## A screen of crystals of space group Pmm2 by transverse speed of sound

Which of 11 crystals of space group Pmm2 has a transverse speed of sound of 3.8 km/s, within 0.1 km/s? This is answered by calculating the transverse speed of sound of one candidate at a time, with PET-OMat-S in UPET 0.3.1.

The table below lists the mean nearest-neighbour distance of each candidate, taken from earlier calculations.

```
candidate    mean nearest-neighbour distance (Å)
Al6Sb5P                                   2.5924
Ga5BSb5As                                 2.5713
NbCo2Ni                                   2.4599
HfTaNb2N4                                 2.2176
Nb3AlRhMo3                                2.5998
NbWSiC                                    2.3199
Co4NiCu5Pt2                               2.5118
Fe3Co5                                    2.4053
MnFePdPt                                  2.6942
ScZrHf2                                   3.1507
Ni3Pd3Sn2                                 2.6637
```

Within crystals of space group Pmm2, previous results show an opposite trend between the two properties: as the mean nearest-neighbour distance increases, the transverse speed of sound mostly decreases. The next candidate is chosen with this in mind.

For the first candidate, MnFePdPt, the calculation gives 2.4 km/s. That is below the target. The next candidate therefore has a smaller mean nearest-neighbour distance: HfTaNb2N4, at 2.2176 Å, which gives 3.8 km/s. With this result the search is complete. It took two runs in total.